We determine the biaxial strain in the (010) plane at which the volume per atom of ZrHf4Ti3O4 (Cm) reaches 14.111 Å³ to within 0.030 Å³, using PBEsol calculations performed with VASP. The available runs are restricted to settings of -1.6, -0.8, 0, +0.8 and +1.6 %.

We begin at 0 %, which gives 13.953 Å³. The current value is too low. As stretching a crystal usually gives it more volume, the appropriate next setting is +0.8 %, for which the calculation returned 14.102 Å³. This value lies within the tolerance, and the search therefore ends after two runs.